Which of 12 crystals that contain lutetium has a mean nearest-neighbour distance of 2.15 Å, within 0.04 Å? To find out, the mean nearest-neighbour distance is calculated with PBEsol in VASP 6.6.1 for one candidate at a time. For every candidate we already know the mean atomic mass, as given in the following table.

```
candidate  structure  mean atomic mass (u)
Lu3TlC         Pm-3m                148.26
LaLuAl2O6       Imm2                 46.38
LuRuB          P-62m                 95.62
LuAlO3           R3m                 49.99
LuYGe2O7          C2                 47.38
LuScO3         P-3m1                 53.58
LuNiPtSi2       I4mm                 96.98
LuInO3           R-3                 67.56
LuAu4           I4/m                192.57
LuTe2         P4/nmm                143.39
LuMn4Al8      I4/mmm                 46.97
LuIr3B2       P6/mmm                128.88
```

For crystals that contain lutetium, earlier results indicate that the mean nearest-neighbour distance is mostly larger where the mean atomic mass is higher. The choice of candidates follows this trend. Our first calculation is for LuIr3B2, and the result is 2.35 Å. Since the value is too high, we choose LuNiPtSi2, which has a lower mean atomic mass of 96.98 u. The calculation yields 2.45 Å. For LuNiPtSi2 the value has moved the wrong way, although the mean atomic mass suggested otherwise. This is a reminder that the mean atomic mass is only a rough guide, and the search continues. We are above the target, so a crystal with a lower mean atomic mass comes next. For LuScO3, with 53.58 u, the value is 2.15 Å. This value lies within the tolerance of the target, so this crystal is the one we were looking for.